I looked among 15 crystals of two elements for a volume per atom of 16.75 Å³, within 0.60 Å³. The volume per atom was calculated for one candidate after another, with revPBE in GPAW. The known mean atomic mass of the candidates is as follows.

\begin{tabular}{lrr}
\hline
candidate & structure & mean atomic mass (u) \\
\hline
NbC & rock salt & 52 \\
MoP & WC type & 63 \\
GaSb & zinc blende & 96 \\
HgS & rock salt & 116 \\
PdTe & NiAs type & 117 \\
GaN & wurtzite & 42 \\
ZnO & wurtzite & 41 \\
BeTe & zinc blende & 68 \\
TiSi2 & Fddd & 35 \\
AlN & rock salt & 20 \\
BeS & zinc blende & 21 \\
GaAs & wurtzite & 72 \\
ZrO2 & fluorite & 41 \\
CoO & WC type & 37 \\
TiC & WC type & 30 \\
\hline
\end{tabular}

For crystals of two elements, earlier results indicate that a higher mean atomic mass mostly goes with a larger volume per atom, and I chose the candidates with this in mind. A first run for TiC gives 10.99 Å³. Too low, so I looked for a higher mean atomic mass and took MoP (63 u). The result is 14.71 Å³. A straight line through the last two results puts the target at a mean atomic mass of about 81 u. Of the remaining candidates, GaAs comes nearest, at 72 u. It gives 24.54 Å³. The linear estimate from the last two results is a mean atomic mass of about 65 u. Among the remaining crystals, BeTe with 68 u is nearest, and its result is 23.32 Å³. I made four runs in total and did not find the crystal I was looking for. By the rule behind the search and the values obtained, its mean atomic mass should lie between 63 u and 68 u. None of the candidates left untried falls in that window. The nearest value came from MoP, with 14.71 Å³.